Na (bcc) and shear strain between [110] and [001]: a step-by-step search for a wanted mean nearest-neighbour distance

In this example we want to find the shear strain between [110] and [001] at which the mean nearest-neighbour distance of Na (bcc) comes to 3.560 Å, within 0.003 Å. We answer this with calculations using PBEsol in SIESTA 5.4.2. Only 0, +1.12, +2.25 and +3.38 % are available as settings for the runs, and any answer must be chosen from among them.

A first run at 0 % gives us 3.598 Å. Since the first run sat at the edge of the available settings and its value was too high, all remaining candidates lie on one side. Of these, +1.12 % comes next, and it gives 3.579 Å.

The last two runs define a straight line that crosses the target at around +2.2 %. At +2.25 %, the closest setting to that, the result is 3.560 Å. That result is close enough to the target, 3.560 Å, and the search ends after three runs.